Finding a wanted minimum direct gap among crystals that contain silicon

Using HSE06 in VASP 6.6.1, I calculate the minimum direct gap of one candidate at a time until one of 14 crystals that contain silicon reaches 0.878 eV, within 0.200 eV. The geometries were fixed in advance by a relaxation with PBEsol, and these calculations used them as they were.

The following list shows the mean atomic mass of all candidates, which is available before the search begins.

| candidate | structure | mean atomic mass (u) |
|---|---|---|
| Si3SnO8 | C2/m | 27.58 |
| Ti3SiO8 | Cmmm | 24.97 |
| SiSn3O8 | Cmmm | 42.68 |
| LiAlSi | half-Heusler | 20.67 |
| SiPbC2 | P3m1 | 64.83 |
| SiGeSn2 | P-4m2 | 84.53 |
| Cr2WSi6 | C222 | 50.70 |
| Si2PbN4 | Cc | 45.63 |
| Si2GeSnO8 | Imm2 | 31.29 |
| VInSi2O8 | I-4m2 | 29.16 |
| Si3Pb3N8 | Pm | 58.42 |
| SiO2 | P6_322 | 20.03 |
| SiGe2SnO8 | Pmmm | 35.00 |
| Si2GeSn | P-4m2 | 61.88 |

Earlier results for crystals that contain silicon show that those with a higher mean atomic mass mostly have a smaller minimum direct gap. I use this to guide my choice. I begin the search with SiGe2SnO8 and obtain a minimum direct gap of 3.462 eV. To bring the value down, I go to a crystal with a higher mean atomic mass: Si2GeSn (61.88 u). It gives 0.875 eV. This candidate is the one I wanted, found after two runs.